Which pressure brings the density of LiPtRhBi (F-43m) to 13.92 g/cm³, within 0.04 g/cm³, can be answered with PBEsol calculations in GPAW 26.7.0, and that is what was done here. Only 0, 3, 6 and 9 GPa are available as settings for the runs.

The first run, at 0 GPa, gives 13.07 g/cm³.
At this point the result is too low. We know that pressure raises the density, so the search moves to 3 GPa, and that run gives 13.37 g/cm³.
From a straight line through the last two runs, the target should be met at around 8.5 GPa. The closest setting is 9 GPa, and it gives 13.91 g/cm³.
That is within the tolerance of the target, so the search stops here.